# Screening sulfur-doped crystals for a target substitution energy

The question is which of 9 sulfur-doped crystals has a substitution energy of −0.891 eV, within 0.200 eV. We calculate the substitution energy with r2SCAN+D4 in the unnamed plane-wave code, one candidate at a time. Previous calculations supply the change in volume per atom of each candidate. They are summarised in the following table.

```
candidate   crystal structure                     defect  change in volume (%)
SiC                       R3m  S-doped, cell of 70 atoms                   1.5
Ca3SiO                   Imma  S-doped, cell of 30 atoms                   5.8
Sr5TeSe4                 I4/m  S-doped, cell of 40 atoms                  −0.5
Al2CuAgTe4                I-4  S-doped, cell of 32 atoms                  −2.3
Ca2Ga2O5                 Ima2  S-doped, cell of 36 atoms                   4.4
Cu3PSe4                Pmn2_1  S-doped, cell of 32 atoms                  −1.1
Sb2TeSe                  P3m1  S-doped, cell of 48 atoms                  −0.3
B3PC6N2                    P1  S-doped, cell of 48 atoms                   3.2
ZnAl2O4                spinel  S-doped, cell of 28 atoms                   4.6
```

We let earlier results guide the search. For sulfur-doped crystals, those with a larger change in volume per atom have mostly shown a higher substitution energy.

1. We started with S-doped Sb2TeSe, which gives 0.032 eV.
2. That is too high, so the next candidate should have a smaller change in volume per atom. We chose S-doped Cu3PSe4, whose change in volume per atom is −1.1 %, and it gives −0.370 eV.
3. From a linear estimate through the last two points, the target corresponds to a change in volume per atom near −2.1 %. The closest candidate left is S-doped Al2CuAgTe4, at −2.3 %, which yields −0.825 eV.

That matches the target of −0.891 eV within the tolerance, and the search ends after three runs.